This section determines the strain along [1-100] under uniaxial stress that brings the density of Si4SnC5 (P3m1) to 4.20 g/cm³ within 0.01 g/cm³. The calculations use PBE in GPAW 26.7.0. We can run the calculation only at -3, -2, -1 and 0 %.

The search opens with a run at 0 %. It yields 4.15 g/cm³.

The value so far is too low. Since stretching a crystal usually lowers its density, the next run moves to -2 %, which gives 4.21 g/cm³.

The value falls within the tolerance, which concludes the search.